For TaAlO4 (Cmmm), which shear strain between [100] and [001] gives a minimum optical phonon frequency of 107.1 cm⁻¹? Within 0.2 cm⁻¹ is close enough. Calculations with PET-OMAD-S in UPET will tell. We can only run the calculations at 0, +1.8, +3.6 and +5.4 %.

A first calculation at 0 % gives 121.4 cm⁻¹.

Starting at an extreme setting gave a value that was too high. Only one direction is now open. The next run uses +1.8 % and returns 107.4 cm⁻¹.

Closer, but not there yet. Going further, to +3.6 %, gives 107.0 cm⁻¹.

The target is met at +3.6 %, with 107.0 cm⁻¹. In total we needed three runs.